Question: at which biaxial strain in the (100) plane does the mean nearest-neighbour distance of AlIn2N3 (Cmc2_1) reach 1.9960 Å, within 0.0010 Å? Calculations with PBEsol in VASP answer it. The only available settings are 0, +0.75, +1.5 and +2.25 %.

At 0 %, the first run gives 1.9801 Å. The value so far is too low. Since stretching a crystal usually moves its atoms apart, the next run uses +1.5 %, which gives 1.9924 Å. A straight line through the last two runs reaches the target at about +1.94 %. The nearest available setting, +2.25 %, gives 1.9993 Å. The results for +1.5 % and +2.25 % lie on either side of the target 1.9960 Å, but neither is within tolerance. The closest is +2.25 % at 1.9993 Å. A straight line between the two results reaches the target at about +1.89 %.

For reference, here are all runs described above, in the order they were made:

| strain (%) | mean nearest-neighbour distance (Å) |
|---|---|
| 0 | 1.9801 |
| 1.5 | 1.9924 |
| 2.25 | 1.9993 |